# The pressure that gives Hg4SiPbP4 (Amm2) a chosen density

At which pressure does the density of Hg4SiPbP4 (Amm2) reach 8.37 g/cm³? A deviation of 0.04 g/cm³ is allowed. The runs use PBEsol in VASP. The settings at which a calculation may be performed are restricted to 0, 1, 2, 3 and 4 GPa.

The search begins at 0 GPa. There the value is 8.29 g/cm³. So far the result was too low. It is known that pressure raises the density. That pointed to 1 GPa as the next setting. The run gave 8.51 g/cm³. No setting meets the target of 8.37 g/cm³. The target lies between the results for 0 GPa and 1 GPa. These two settings are neighbours. Neither result is within the tolerance. The closest is 0 GPa, at 8.29 g/cm³. A straight line between the two results reaches 8.37 g/cm³ at about 0.4 GPa.